The density of crystals that contain cobalt: a search for a target value

Out of 9 crystals that contain cobalt, we look for a crystal whose density comes to 9.110 g/cm³, allowing 0.200 g/cm³. Its density is computed candidate by candidate with PBEsol in Quantum ESPRESSO. Each candidate's mean atomic mass, known beforehand, appears in the table that follows.

| candidate | structure | mean atomic mass (u) |
|---|---|---|
| TiCoSi | half-Heusler | 45 |
| Fe3Co2Ni7 | P-4m2 | 58 |
| Co3RuSi8 | R-3m | 42 |
| MnFeCo3Pd3 | Amm2 | 76 |
| Sr4CoCuN4 | C2/m | 53 |
| Mn2CoNiP2 | Pmn2_1 | 48 |
| Mn4Co4CN | P4/mmm | 48 |
| MnCoPd3Pt3 | P-4m2 | 127 |
| CoNiSe3 | R-3 | 71 |

The choice of candidates is guided by what earlier results show for crystals that contain cobalt, namely that those with a higher mean atomic mass mostly have a higher density.

We start with Mn2CoNiP2, for which the calculation gives 7.370 g/cm³.

The result falls short of the target. We therefore choose Fe3Co2Ni7, with its higher mean atomic mass of 58 u, and the calculation gives 9.095 g/cm³.

With that, the search is over, since this crystal matches the target within the tolerance after two runs.